The aim here is to find the biaxial strain in the (001) plane at which Si2GeSn (Cm) has a strain normal to the plane of 0.40 %, give or take 0.07 %. Each run uses GFN1-xTB in tblite. The available settings are limited to -1, -0.5, +0.5 and +1 %.

Run one is at +1 % and comes out at -0.72 %. So far the result is too low, and a crystal that is stretched in a plane usually gets thinner across it. That points to -0.5 %, and the run there gives 0.38 %. That is within tolerance of the target, so the search stops here after two runs.